The aim was a uniaxial stress of -2.351 GPa for TiNbN2 (C2/m), within 0.400 GPa, by varying the strain along [010] under uniaxial stress. Calculations used PET-MAD-S 1.6 in UPET. Only -1.5, -0.75, +0.75 and +1.5 % are available as settings for the runs.

At +0.75 %, the result is 2.091 GPa.

It is known that more stretching needs more tensile stress. The result so far was too high, so the next setting was -0.75 %. This gave -2.358 GPa. The search stops here, since the result matches -2.351 GPa within the tolerance.